## Worked example: searching crystals that contain chlorine for a target band gap

Let us find, among 10 crystals that contain chlorine, one whose band gap is 5.971 eV within 0.200 eV. We calculate the candidates one by one with rSCAN in Quantum ESPRESSO. The structures used here were relaxed beforehand with r2SCAN. The table below gives the mean atomic mass of each candidate, which is known beforehand.

```
candidate            mean atomic mass (u)
NaLiCl2 (P4/mmm)                     25.2
Cs2AgAuCl6 (I4/mmm)                  78.3
LiCl (rock salt)                     21.2
CsCl (rock salt)                     84.2
KCl (rock salt)                      37.3
Cs3P2Br4Cl5 (P1)                     68.4
RbCl (rock salt)                     60.5
LaCl3 (P6_3/m)                       61.3
Y3CCl5 (P-62m)                       50.7
NaCl (rock salt)                     29.2
```

Earlier results for crystals that contain chlorine show that those with a higher mean atomic mass mostly have a smaller band gap. We use this to guide the choice.

Our first calculation is for LaCl3, and it gives a band gap of 5.035 eV. Being below the target, the result points to a lower mean atomic mass. For Y3CCl5 (mean atomic mass 50.7 u), the calculation gave 1.324 eV. So Y3CCl5 did not behave as the rule of thumb predicts. The mean atomic mass does not tell the whole story, but we continue the search. Since the result is too low, NaLiCl2 comes next. Its mean atomic mass of 25.2 u is lower. The calculation gives 6.297 eV. A straight line through the last two results puts the target at a mean atomic mass of about 26.9 u. Of the remaining candidates, NaCl comes nearest (29.2 u), and it gives 5.873 eV. The result is close enough, so the search can stop here with this crystal.